### Adjustment of share of Pt replaced by Ir to reach the required shear modulus of Pt (fcc)

The task is to determine the share of Pt replaced by Ir that brings the shear modulus of Pt (fcc) to 71.8 GPa within 9.0 GPa. All runs use PBEsol in VASP. Calculations can be carried out for 0, 25, 50, 75 and 100 % only, and at no other setting.

Starting at 50 %, the calculation gives 140.8 GPa.

Too high. To establish the direction, the next run is at 75 %, which gives 189.8 GPa.

A straight line through the last two runs reaches the target at about 15 %. The nearest available setting is 25 %, which gives 109.2 GPa.

The last two runs, joined by a straight line, give an estimate of about 2 %. The next run is at 0 %, the nearest setting available, and gives 66.1 GPa.

This satisfies the tolerance, so no further runs are needed. Total: four runs.